### Finding the right ionisation energy among films with (11-20) faces

To find which of 12 films with (11-20) faces has an ionisation energy of 6.630 eV within 0.070 eV, we run r2SCAN calculations in VASP 6.6.1, one candidate at a time. The geometries were taken from an earlier relaxation carried out with PBE. The table below summarizes what earlier calculations give for the band gap of each candidate.

```
candidate         crystal structure                   film  band gap (eV)
La2WO6(11-20)                   R-3                 12.8 Å            3.3
BN(11-20)                  wurtzite                 11.5 Å            4.6
LiAlO2(11-20)                  R-3m                  7.1 Å            3.9
CdTe(11-20)                wurtzite                 11.6 Å            1.8
MgCd2Te3(11-20)                P3m1                  9.3 Å            2.1
Al4Bi2SbP(11-20)               P3m1                  8.7 Å            1.2
Al2CS(11-20)                    R3m                  8.6 Å            0.9
AlGa4As5(11-20)                 R3m                  6.1 Å            0.6
AlInSbP(11-20)                 P3m1                  8.6 Å            1.5
AlGa2As3(11-20)                P3m1                  8.1 Å            1.4
GaAlSb2(11-20)                  R3m                  6.6 Å            0.3
CsMgICl2(11-20)                   –  7 Å, I at the surface            4.2
```

Earlier results for films with (11-20) faces show that those with a larger band gap mostly have a higher ionisation energy, which helps guide the choice here. The first candidate is CdTe(11-20), with an ionisation energy of 5.648 eV. Since the result is below the target, the next candidate should have a larger band gap. We pick LiAlO2(11-20) (3.9 eV), which gives 5.963 eV. The value falls short, so we move to BN(11-20), with a larger band gap of 4.6 eV, and obtain 6.947 eV. A straight line through the last two results puts the target at a band gap of about 4.4 eV. Of the remaining candidates, CsMgICl2(11-20) (4.2 eV) comes closest, and it gives 6.250 eV. Where does this leave the search? Judging by the results and the rule used to choose candidates, the wanted band gap lies between 4.2 eV and 4.6 eV. None of the remaining candidates sits in that window, so the search ends after four runs. The best we found was 6.947 eV for BN(11-20).